Which of 10 crystals that contain nickel has a maximum atomic orbital moment of 0.015 μB, within 0.003 μB? To answer this, we run PBEsol+SOC calculations in VASP, one candidate at a time. We first relax all structures with r2SCAN and then carry out the calculations on them.

From earlier calculations, I already know the maximum atomic spin moment of every candidate:

```
candidate           max. spin moment of an atom (μB)
LiNi8 (I4/mmm)                                   0.6
BaNi4O8 (R-3m)                                   1.1
Ni2Ru2SiGe (P4mm)                                0.6
AlNi2Cu3O6 (C2/m)                                0.8
MnNi3 (Cu3Au type)                               3.2
FeNi3 (Cu3Au type)                               2.9
Al2CoNi (Heusler)                                0.3
GaNi3 (Cu3Au type)                               0.3
CoNiS2 (R-3m)                                    0.6
NiCu3O4 (Fmmm)                                   0.3
```

Earlier results show a trend for crystals that contain nickel. When their maximum atomic spin moment is larger, their maximum atomic orbital moment is mostly larger as well, so I let this guide the choice.

Our first calculation treats AlNi2Cu3O6 and gives a maximum atomic orbital moment of 0.064 μB. To bring the result down, we look for a crystal with a smaller maximum atomic spin moment. Al2CoNi, at 0.3 μB, gives 0.016 μB. This matches 0.015 μB within the tolerance, so the search ends here after two runs.